# Share of Zn replaced by Hg required for a given lattice parameter c of MgZnO2 (P-4m2)

This entry determines the share of Zn replaced by Hg at which the lattice parameter c of MgZnO2 (P-4m2) reaches 4.986 Å, within 0.020 Å, using PBEsol calculations in the unnamed code. Calculations are available only at the following settings: 0, 33.3, 66.7 and 100 %.

The first run, at 66.7 %, gives 4.689 Å.

Too low, and with only one point the trend is unknown. A run at 33.3 % gives 4.560 Å.

The last step went the wrong way, so the next run is on the other side, at 100 %. It gives 4.977 Å.

With that, the result lies within the tolerance, and the search stops after three runs.